This search seeks the pressure for which the band gap of CaTiO3 (cubic perovskite) equals 2.66 eV within 0.02 eV. All runs are r2SCAN calculations in the unnamed code. Only the settings -2, -1, 0, 3, 7, 15, 30, 50, 75 and 100 GPa are available for calculation.

At 0 GPa, the first run yields 2.33 eV. The value is too low. The direction is not yet known, so a further run is made at -2 GPa. It yields 2.30 eV. A linear estimate from the last two runs places the target near 22.0 GPa. The run at 15 GPa, the nearest available setting, gives 2.46 eV.

From a straight line through the last two results, the target lies at about 36.2 GPa. The next run is at 30 GPa and gives 2.56 eV. A linear estimate gives about 45.0 GPa. The nearest setting that can be used is 50 GPa. It gives 2.65 eV. The deviation from 2.66 eV is within the tolerance. In total, the search took five runs.